My question here is simple: what biaxial strain in the (110) plane brings the mean nearest-neighbour distance of GaCo (CsCl type) to 2.485 Å, give or take 0.001 Å? To find out, I ran PBE calculations in VASP. The settings available to me were limited to 0, +1, +2 and +3 %.

At 0 %, the result is 2.495 Å. At the edge of the available range, the first setting gives a value above the target. The search is thus restricted to one side. Setting +2 % is tried next and yields 2.486 Å. This falls within the tolerance, and I stopped there.